The task is to find the biaxial strain in the (100) plane at which PdPt3Si3Ge (Pm) has a volume per atom of 14.99 Å³, within 0.01 Å³. The calculations use PBEsol in VASP. Runs are possible only at -1.5, -1, -0.5 and 0 %.

The search starts at -0.5 %. The result is 15.06 Å³. So far the value is too high. It is known that stretching a crystal usually gives it more volume. This points to -1 % as the next setting. The result is 14.99 Å³. This meets the target of 14.99 Å³. The search took two runs.